## Which biaxial strain in the (001) plane gives AlGa2As3 (I-4m2) the wanted mean nearest-neighbour distance

At what biaxial strain in the (001) plane does the mean nearest-neighbour distance of AlGa2As3 (I-4m2) reach 2.4763 Å, within 0.0020 Å? Calculations with PET-OMat-S in UPET answer the question. The calculations could be run only at -2.4, -1.2, 0, +1.2 and +2.4 %.

A first run at 0 % returns 2.4860 Å. So far the value is too high. Physics tells us that stretching a crystal usually moves its atoms apart. That points the search toward −2.4 %. The run there gives 2.4651 Å. A linear estimate from the last two runs puts the target near −1.1 %. We run at −1.2 %, the nearest setting. The result is 2.4756 Å. This result is close enough to the target of 2.4763 Å. The search is over after three runs.